In this example we wanted to know at which strain along [001] under uniaxial stress the transverse strain of ZnPd (P4/mmm) reached 0.66 %, within 0.07 %. We answered this with PBEsol calculations in GPAW. We restricted ourselves to -1.6, -0.8, +0.8 and +1.6 %, because no calculations could be carried out at any other setting.

At -0.8 %, the first calculation gave 0.33 %.
We were too low at this stage. Since a crystal that is stretched in one direction usually shrinks across it, we moved to -1.6 %, on the side that should correct this. That run gave 0.67 %.
This was within the tolerance, so the search stopped here.